# Setting the in-plane stress of Ca2CuCl2O2 (I4/mmm) through the biaxial strain in the (001) plane

Goal: the biaxial strain in the (001) plane at which Ca2CuCl2O2 (I4/mmm) has an in-plane stress of -2.67 GPa, within 0.50 GPa. Calculations with PET-OMAD-S in UPET. Runs are possible only at -2.4, -1.2, +1.2 and +2.4 %.

Start at -2.4 %, giving -5.69 GPa. So far the value is too low. It is known that more stretching needs more tensile stress, so the next run uses +1.2 % and gives 2.28 GPa. By a linear estimate the target lies at about -1.0 %. Next run at -1.2 %, the nearest setting: -2.45 GPa. This is within tolerance, and the search ends after three runs.